### Search for a target minimum direct gap among films that contain magnesium

Which of 9 films that contain magnesium has a minimum direct gap of 2.5 eV, within 0.1 eV? The minimum direct gap is calculated for one candidate at a time with LDA in the unnamed code.

From earlier calculations, the candidates have the following mean nearest-neighbour distances.

| candidate | crystal structure | film | mean nearest-neighbour distance (Å) |
|---|---|---|---|
| Mg2CdHg2Te3S2(010) | Cm | 8.7 Å | 2.556 |
| MgSiO3(11-20) | R-3 | 9.4 Å | 1.767 |
| MgCd3O4(10-10) | – | 12 Å, Mg at the surface | 2.040 |
| Mg2ZnCdO4(11-20) | P3m1 | 4.9 Å | 1.915 |
| MgV2O6(110) | C2/m | 12.7 Å | 1.727 |
| MgCdS2(11-20) | P3m1 | 8.1 Å | 2.394 |
| Mg4SiGe(101) | P4/mmm | 7.2 Å | 2.676 |
| MgSnN2(11-20) | R3m | 10.1 Å | 2.001 |
| MgSnTeS(11-20) | R3m | 18.3 Å | 2.656 |

Among films that contain magnesium, a larger mean nearest-neighbour distance has mostly gone with a smaller minimum direct gap in earlier results. The choice of candidates follows this rule.

The first candidate, Mg2ZnCdO4(11-20), gives a minimum direct gap of 1.8 eV. Too low, so the search turns to a smaller mean nearest-neighbour distance, choosing MgV2O6(110) (1.727 Å), which gives 2.5 eV. This crystal meets the criterion, and the search concludes after two runs.